At which strain along [11-20] under uniaxial stress does the density of TaB2 (P6/mmm) reach 12.64 g/cm³, to within 0.01 g/cm³? Calculations with PBEsol in the unnamed plane-wave code can answer that. Runs are possible at -3.6, -2.4, -1.2 and 0 %, and at no other settings.

A first calculation is made at 0 %. It returns 12.42 g/cm³.
It is well established that stretching a crystal usually lowers its density. Given that the current value is too low, -1.2 % is the natural next choice, and it yields 12.49 g/cm³.
A linear estimate puts the target at about -3.8 %. With -3.6 % as the closest available setting, the calculation returns 12.64 g/cm³.
This lands close enough to the target of 12.64 g/cm³, and the search stops there.